**Selection among crystals of space group Pm that contain phosphorus by formation energy**

Among 13 crystals of space group Pm that contain phosphorus, a crystal is sought whose formation energy is -0.2599 eV/atom ± 0.0400 eV/atom. Candidates are calculated one by one with MACE-MPA-0 in MACE. The table lists the volume per atom of each candidate as obtained in earlier calculations.

```
candidate      volume per atom (Å³)
In4As3P                       28.87
AlGa2As2P                     22.60
Al2GaIn2As2P3                 24.09
VCo4W3P4                      11.83
Al2In2PN3                     15.10
InBAsP                        19.47
Al4SbAs2P                     23.93
Al2B2PN3                       9.98
CsRbP2H4O8                    14.82
ZrHfIrP                       17.73
In4SbAs2P                     30.43
Ga4SbAs2P                     24.36
Al2Ga2AsP3                    21.57
```

Among crystals of space group Pm that contain phosphorus, a larger volume per atom has in earlier results mostly gone with a higher formation energy. The choice of candidates follows this rule.

1. The first candidate is Al2GaIn2As2P3, with a formation energy of -0.3747 eV/atom.
2. The value is below the target, which calls for a larger volume per atom. Ga4SbAs2P, at 24.36 Å³, gives -0.2892 eV/atom.

With this result the crystal matches the target of -0.2599 eV/atom within the tolerance, and the search stops.